Which of the crystals that contain cobalt has the required volume per atom?

The task is to find, among 12 crystals that contain cobalt, a crystal whose volume per atom is 9.68 Å³ within 0.50 Å³. Each candidate is calculated in turn with PBE, using VASP.

For every candidate the mean atomic mass is known beforehand, as listed here.

```
candidate,structure,mean atomic mass (u)
AlCoCuIr,F-43m,85.4
Ho5CoPb3,P6_3/mcm,167.2
Al2FeCo,Pmc2_1,42.2
Al4CoCu,R-3m,38.4
AlCoAgPt,P4mm,97.2
Co20W2MoC6,Fm-3m,59.1
MgCo4O5,R3m,34.0
ScCo2,cubic Laves,54.3
Fe2CoNi2Pt3,Pmm2,109.2
Co4SnSb12,Im-3,106.8
LaCo2SiGe,I4mm,71.5
Ti7Co6B8,P6/m,36.9
```

We are guided by earlier results for crystals that contain cobalt: within this group, a higher mean atomic mass mostly goes with a larger volume per atom. The first candidate is Ho5CoPb3, whose volume per atom comes out at 26.74 Å³. The result is above the target. The next candidate should have a lower mean atomic mass, and Ti7Co6B8, at 36.9 u, gives 10.05 Å³. This is the crystal we were looking for, so the search ends here.